We ask at which biaxial strain in the (010) plane the mean nearest-neighbour distance of Sc2PBr2Cl (Pmmm) reaches 2.6023 Å, within 0.0040 Å, and answer with PET-OMat-S calculations in UPET 0.3.1. Runs are available at -2, -1, 0, +1 and +2 % and at no other setting.

At 0 %, the first calculation yields 2.6270 Å. The value so far is too high. Since stretching a crystal usually moves its atoms apart, the search moves to -2 %, which gives 2.5751 Å.

A straight line through the two latest points meets the target near -1.0 %. At -1 %, the closest available setting, we obtain 2.6013 Å. The value is close enough to the target, so the search concludes after three runs.